The target is a lattice parameter c of 4.561 Å ± 0.004 Å for NbW (Cmmm). The required pressure is found from PBE runs in GPAW. Calculations are available only at 0, 3, 6, 9 and 12 GPa.

Starting at 0 GPa gives 4.600 Å.
The result so far is too high. Given that pressure usually shortens the lattice parameters, 6 GPa is run next and yields 4.562 Å.
The result lies within tolerance, so the search stops after two runs.